We look among 11 crystals of three elements for a band gap of 2.33 eV within 0.20 eV, calculating one candidate after another with B3LYP in the unnamed plane-wave code. The crystal structures were relaxed beforehand with r2SCAN. Already available for all candidates is the mean atomic mass:

| candidate | structure | mean atomic mass (u) |
|---|---|---|
| Sn2Bi2O7 | Fd-3m | 69.8 |
| ScTaO4 | P2/c | 48.3 |
| SrSnS2 | P2_1/c | 67.6 |
| SiGeO4 | P2 | 27.5 |
| Sn2Sb2O7 | Fd-3m | 53.9 |
| ZrSiO4 | P2 | 30.6 |
| HfSi3O8 | C2/m | 32.6 |
| GaAgO2 | P3m1 | 52.4 |
| YSc2N3 | Cmcm | 36.8 |
| In3AsP2 | P3m1 | 80.2 |
| MoPbO4 | I4_1/a | 61.2 |

The choice is guided by earlier results for crystals of three elements: a higher mean atomic mass mostly means a smaller band gap.

First: SiGeO4, giving 6.60 eV.

Too high, hence SrSnS2, with mean atomic mass 67.6 u, which is higher. It gives 2.40 eV.

So this crystal is the one sought.